### Value of the thickness of a film with (11-20) faces for a chosen electron affinity in Be2CdHgS4 (P3m1)

Which thickness of a film with (11-20) faces gives Be2CdHgS4 (P3m1) an electron affinity of 4.03 eV, within 0.01 eV? Runs with PBEsol in VASP settle the question. Calculations are available only at the following settings: 3.7, 5.6, 7.5 and 9.3 Å.

A first run is made at 5.6 Å. It gives 3.94 eV.

Since the value is too low and its trend unknown, a second run is made at 7.5 Å. It yields 4.01 eV.

The last step fell short of the target, so the search continues to 9.3 Å, which gives 4.03 eV.

The value falls inside the tolerance around the target, 4.03 eV, and the search ends.